The question here is at which biaxial strain in the (010) plane the in-plane stress of WMo3Se8 (Pmm2) reaches 3.10 GPa, within 0.30 GPa. It is answered with PBE+D3(BJ) calculations in GPAW 26.7.0. For this question the available runs cover -1.5, -0.75, +0.75 and +1.5 % only.

The opening run is made at +0.75 % and comes out at 1.63 GPa. The value so far is too low, and since more stretching needs more tensile stress, the next setting to try is +1.5 %, which gives 3.18 GPa. The value is close enough to the target of 3.10 GPa, which ends the search after two runs.